### Screening crystals of space group Cmc2_1 for a given band gap

Calculations with PBEsol in VASP search 10 crystals of space group Cmc2_1 for a band gap of 4.186 eV, within 0.200 eV. One candidate is calculated at a time.

The table below gives the known mean atomic mass of every candidate.

```
candidate,mean atomic mass (u)
Li2PbO3,44.85
La3AlO6,53.97
ZrHf3Si4,92.38
ZrW3Si4,94.39
ZrSiO4,30.55
Ag2GeO3,56.06
Li2La2Si2Ge,60.07
Al3SbAs2,58.76
Pd2As,95.92
NaSi2N3,20.20
```

Earlier results for crystals of space group Cmc2_1 suggest a rule. A higher mean atomic mass mostly comes with a smaller band gap. Candidates were chosen with this in mind.

1. Li2La2Si2Ge is calculated first. Its band gap comes out as 0.000 eV.
2. The value is too low. The search moves to a lower mean atomic mass. NaSi2N3, with 20.20 u, gives 4.221 eV.

This crystal is the one sought. The search needed two runs in total.